Finding the biaxial strain in the (100) plane that gives Ni5Ge3 (C2/c) a set volume per atom

Question: at which biaxial strain in the (100) plane does the volume per atom of Ni5Ge3 (C2/c) reach 12.526 Å³, within 0.020 Å³? Answered with PBE calculations in SIESTA. Calculations can be done at -3, -2, -1 and 0 % only.

The first run, at 0 %, gives 12.672 Å³.

Current value: too high. It is known that stretching a crystal usually gives it more volume. This points to -1 % as the next setting, and it gives 12.538 Å³. That is near enough to 12.526 Å³, so the search ends after two runs.